At which pressure does the volume per atom of OsTcO6 (P4/mmm) come to 13.028 Å³, within 0.040 Å³? We answered this with PBEsol calculations in SIESTA. Only 0, 4, 8 and 16 GPa are available as settings for the runs.

Starting at 8 GPa, we obtain 12.656 Å³. The current result is too low. Because pressure lowers the volume per atom, the search moved to 4 GPa, which gave 12.850 Å³.

From a straight line through the last two results, the target lies at about 0.3 GPa. At 0 GPa, the closest setting, the value is 13.053 Å³. The result is close enough to 13.028 Å³, so no further runs were needed.